At what biaxial strain in the (100) plane does the volume per atom of ZrHf3O8 (P-4m2) reach 11.425 Å³ within 0.020 Å³? Runs with PET-OMat-S in UPET 0.3.1 settle this. Calculations are available only at -0.75, 0, +0.75 and +1.5 %, so the answer must be chosen from these settings.

The search begins at 0 % with a value of 11.325 Å³. It is known that stretching a crystal usually gives it more volume. The present value is too low, so the search moves to +0.75 % and obtains 11.431 Å³. The result is within the tolerance, which ends the search after two runs. An interpolation between runs gives about +0.708 % as the setting for exactly 11.425 Å³.